The question is at which strain along [001] under uniaxial stress the transverse strain of Hf2GeN4 (I-42d) reaches -0.572 %, within 0.060 %. This is answered by calculations with LDA in VASP. Apart from -2.4, -1.2, +1.2 and +2.4 %, no settings are accessible to the runs.

The initial run was done at -2.4 % and yields 0.631 %. The value so far is too high. Since a crystal that is stretched in one direction usually shrinks across it, the next run uses +1.2 %, which gives -0.310 %. The linear estimate based on the last two points is about +2.2 %. Since +2.4 % is the nearest setting that can be used, it was run next and yields -0.608 %. With this, the tolerance is satisfied and the search was stopped.

A summary of all runs, in the order of execution, is given here.

```
strain (%),transverse strain (%)
-2.4,0.631
1.2,-0.310
2.4,-0.608
```